The question here is which biaxial strain in the (010) plane gives Si3Ge3N8 (C2) a band gap of 2.821 eV, within 0.020 eV. We calculate the band gap with PBEsol, using GPAW 26.7.0. For the geometry, we rely on a prior relaxation with PBE. Only the settings -1, 0, +1 and +2 % are open to us for calculations.

At 0 %, our first run yields 2.728 eV. Because the result is too low and one run gives no direction, we add a run at +1 %, which yields 2.627 eV. A linear estimate from the last two points puts the target at about -0.9 %. The closest setting available is -1 %, and it yields 2.813 eV. This meets the target of 2.821 eV within the tolerance, and the search finishes after three runs.